**Search over pressure for a target density in LiInO (C2/m)**

For LiInO (C2/m), the goal is a density of 4.81 g/cm³ within 0.03 g/cm³, and the pressure that gives it is sought through r2SCAN calculations in VASP 6.6.1. The available settings were limited to 0, 2, 4 and 8 GPa.

With the setting at 0 GPa, the first result is 4.66 g/cm³. So far the result is too low, and because pressure raises the density, the search moves to 4 GPa. There the calculation gives 4.97 g/cm³. According to a straight line through the two latest runs, the target should be met near 1.9 GPa. The nearest setting, 2 GPa, gives 4.82 g/cm³. With this value inside the tolerance, the search stops after three runs.